How to tune the minimum direct gap of Ba2ZrPbO6 (Fm-3m) through the biaxial strain in the (111) plane

For Ba2ZrPbO6 (Fm-3m), we want to find the biaxial strain in the (111) plane at which the minimum direct gap comes to 2.532 eV, within 0.020 eV. We answer this with calculations using PBE in CP2K. Before these calculations, the crystal structures had been relaxed with r2SCAN. The settings available to us are limited to -1.5, -0.75, 0, +0.75 and +1.5 %, so the search has to stay within these values.

The first run, at 0 %, gives 2.363 eV.

We are too low so far. A single run does not show which way to go, so a second run at +0.75 % is needed. It gives 2.265 eV.

A straight line through the last two runs reaches the target at about -1.29 %. The nearest setting available is -1.5 %, and it gives 2.537 eV.

This is close enough to the target of 2.532 eV, so the search ends after three runs.

To keep track of the steps, all runs are collected here in the order they were carried out.

```
strain (%),minimum direct gap (eV)
0,2.363
0.75,2.265
-1.5,2.537
```